The target is a Young's modulus of 165 GPa, within 6 GPa. The candidates are 8 crystals of space group P-3m1. Each is calculated in turn with SevenNet-0 in SevenNet 0.13.0. The volume per atom of every candidate is known from earlier calculations. It is shown below.

```
candidate,volume per atom (Å³)
Co2NiGe6,15.4
Cs2LiFeF6,18.3
Sc3C2I,16.7
AlAu2PbO4,14.3
Sc3C2Br,15.7
La3TiAl2O9,11.5
LuYO3,13.3
Nb8C7N,11.4
```

The choice rests on earlier results for crystals of space group P-3m1. There, a larger volume per atom mostly comes with a lower Young's modulus.

The first candidate is Cs2LiFeF6. Its Young's modulus comes out as 19 GPa.

Too low. The next candidate needs a smaller volume per atom. We take LuYO3, at 13.3 Å³. The result is 111 GPa.

The result lies below the target. So we move to a smaller volume per atom. La3TiAl2O9, with 11.5 Å³, gives 187 GPa.

The search is complete, with no crystal found. The bounds on the volume per atom are 11.5 Å³ and 13.3 Å³. They come from the results so far together with the guiding rule. Every untried candidate lies outside them. The closest result belongs to La3TiAl2O9, at 187 GPa.